This section asks one question. What pressure gives SrTiO3 (cubic perovskite) a volume per atom of 11.33 Å³, within 0.05 Å³? Runs with PBE in VASP settle it. Only the settings 0, 4, 8, 12 and 16 GPa are available for runs.

We start at 0 GPa. The result is 12.24 Å³.

The current result is too high. Because pressure lowers the volume per atom, the search turned to 8 GPa, which gave 11.73 Å³.

Drawing a straight line through the last two results gives about 14.3 GPa. The run at 16 GPa, the nearest setting, yields 11.31 Å³.

This is within the tolerance, and the search ends.